The formation energy of 10 crystals that contain lead is calculated one by one with PET-OMat-S (UPET) until one reaches -0.439 eV/atom within 0.030 eV/atom. Mean nearest-neighbour distance for each candidate, from earlier calculations:

<table>
<tr><th>candidate</th><th>mean nearest-neighbour distance (Å)</th></tr>
<tr><td>Ge2SnPb (R3m)</td><td>2.7191</td></tr>
<tr><td>Hg3PbS4 (Pm-3m)</td><td>2.8399</td></tr>
<tr><td>Pb4TeSe3 (C2/m)</td><td>3.1294</td></tr>
<tr><td>Cd2Pb2Se3S (Pm)</td><td>2.8761</td></tr>
<tr><td>Si4Ge6SnPb (P1)</td><td>2.4554</td></tr>
<tr><td>ZrCuPb (P6_3/mmc)</td><td>2.8121</td></tr>
<tr><td>Pb3Te2Se (C2/m)</td><td>3.1726</td></tr>
<tr><td>MgZnPbSe3 (P3m1)</td><td>2.6224</td></tr>
<tr><td>SiGe3Pb4C8 (I-4m2)</td><td>2.0614</td></tr>
<tr><td>ZnPbTe2 (R-3m)</td><td>3.0128</td></tr>
</table>

Guide for the search: in earlier results for crystals that contain lead, formation energy mostly falls as mean nearest-neighbour distance rises, a larger mean nearest-neighbour distance going with a lower formation energy. Began with ZrCuPb, which gives -0.070 eV/atom. Above target. The next candidate, ZnPbTe2, has a larger mean nearest-neighbour distance of 3.0128 Å and returns -0.277 eV/atom. Linear estimate puts the mean nearest-neighbour distance at about 3.1699 Å, so Pb3Te2Se (3.1726 Å) is next. It gives -0.458 eV/atom. Accepted as the crystal looked for. Total: three runs.